Which of 10 crystals with the zinc-blende structure has a density of 3.6 g/cm³, within 0.1 g/cm³? To answer this, the density is computed with TM, using VASP, for one candidate at a time.

The mean atomic mass of each candidate is already known and is listed in the table below.

```
candidate	mean atomic mass (u)
HgTe	164.1
MgTe	76.0
PbTe	167.4
LiO	11.5
SiGe	50.4
ZnS	48.7
BN	12.4
AlP	29.0
AlSb	74.4
CdS	72.2
```

Among crystals with the zinc-blende structure, a higher mean atomic mass has mostly gone with a higher density in earlier results, and the search makes use of this.

The first calculation is made for AlSb and yields 4.3 g/cm³. This is too high, so the next candidate should have a lower mean atomic mass: SiGe, with 50.4 u. It gives 4.0 g/cm³. A straight line through the last two results places the target at a mean atomic mass of about 18.4 u. Of the remaining candidates, BN comes nearest, with 12.4 u, and it gives 3.5 g/cm³. This crystal meets the target of 3.6 g/cm³ within the tolerance, and the search ends after three runs.